Tuning the mean nearest-neighbour distance of Ba2SnO4 (I4/mmm) by strain along [001] under uniaxial stress

The aim is to find the strain along [001] under uniaxial stress that brings the mean nearest-neighbour distance of Ba2SnO4 (I4/mmm) to 2.237 Å, within 0.001 Å. Each run is a PBEsol calculation in VASP 6.6.1. For reference, the available settings are -0.8, 0, +0.8 and +1.6 %, and no others.

The first run, at 0 %, gives 2.220 Å.

The current value is too low. From physics, stretching a crystal usually moves its atoms apart, so the search steps to +1.6 %. This gives 2.238 Å.

This lies within the tolerance, so the search ends after two runs.

By interpolation, the value would equal 2.237 Å at about +1.511 %.